Among 16 crystals that contain vanadium, we search for one with an elastic constant C11 of 282.9 GPa within 10.0 GPa. Candidates are computed one by one using PBEsol in the unnamed plane-wave code. As a starting point, the table below gives the formation energy of each candidate from earlier calculations.

<table>
<tr><th>candidate</th><th>structure</th><th>formation energy (eV/atom)</th></tr>
<tr><td>V3Pd2</td><td>I4/mmm</td><td>-0.22</td></tr>
<tr><td>TiVB2</td><td>P4/mmm</td><td>-0.40</td></tr>
<tr><td>V3Mo5</td><td>Im-3m</td><td>-0.12</td></tr>
<tr><td>V2In</td><td>I4/mmm</td><td>0.02</td></tr>
<tr><td>V7Ir</td><td>I4/mmm</td><td>-0.28</td></tr>
<tr><td>Ta2VN3</td><td>P-6</td><td>-1.24</td></tr>
<tr><td>V2GaC</td><td>R3m</td><td>-0.59</td></tr>
<tr><td>Ta3V2N5</td><td>P-6m2</td><td>-1.29</td></tr>
<tr><td>TiVCN</td><td>P4mm</td><td>-1.14</td></tr>
<tr><td>VIr3</td><td>Cu3Au type</td><td>-0.49</td></tr>
<tr><td>V7Cu</td><td>Im-3m</td><td>0.05</td></tr>
<tr><td>HfVSiC</td><td>P4/mmm</td><td>0.15</td></tr>
<tr><td>Ta2VN3</td><td>P-62m</td><td>-1.30</td></tr>
<tr><td>ZrV3C4</td><td>Pm-3m</td><td>-0.45</td></tr>
<tr><td>V2CoNi2Si4</td><td>P3m1</td><td>-0.26</td></tr>
<tr><td>SrVBi2</td><td>I4/mmm</td><td>-0.23</td></tr>
</table>

Earlier results for crystals that contain vanadium indicate that those with a higher formation energy mostly have a lower elastic constant C11, which is used to guide the search.

For TiVB2, the first candidate, the calculated elastic constant C11 is 363.8 GPa.

A higher formation energy is needed, and V3Mo5 (-0.12 eV/atom) is calculated next, returning 446.6 GPa.

This departure for V3Mo5 shows that formation energy does not fully determine the outcome. We continue with the remaining candidates. Next is HfVSiC, whose formation energy of 0.15 eV/atom is higher. Its result is 255.2 GPa.

The linear estimate for formation energy is about 0.11 eV/atom. Of the remaining candidates, V7Cu (0.05 eV/atom) is nearest and returns 288.2 GPa.

With this, the crystal sought is found after four runs.